At which biaxial strain in the (100) plane does the strain normal to the plane of SrRuO3 (C2/m) reach 2.602 %, within 0.300 %? PBE calculations in VASP 6.6.1 answer this. You can run the calculation at -2, -1, +1 and +2 %, but at no other setting.

Starting point: -2 %, giving 3.340 %.

The value so far is too high. Since a crystal that is stretched in a plane usually gets thinner across it, the next setting is -1 %, which gives 1.695 %.

Between the neighbouring settings -2 % and -1 % the result passes 2.602 %, yet both miss the tolerance. The nearer is -2 % at 3.340 %, and interpolating between them gives roughly -1.6 %.